**Finding the share of Si replaced by Ge that gives CoPd4PtSi3 (Pm) a chosen density**

The task was to set the share of Si replaced by Ge so that CoPd4PtSi3 (Pm) had a density of 11.10 g/cm³, within 0.05 g/cm³. Calculations with PET-OMat-S in UPET answered it. We could run the calculations at 0, 33.3, 66.7 and 100 % and at no other settings.

We started at 66.7 %. The result was 10.64 g/cm³.

The value lay below the target. One run could not tell us which way to move. At 33.3 %, we got 10.36 g/cm³.

That moved away from the target. So the next run was at 100 %, on the other side. It gave 11.09 g/cm³.

The target was 11.10 g/cm³, and this result fell within the tolerance. The search ended.

Here is the full record of runs, from first to last.

| share replaced (%) | density (g/cm³) |
|---|---|
| 66.7 | 10.64 |
| 33.3 | 10.36 |
| 100 | 11.09 |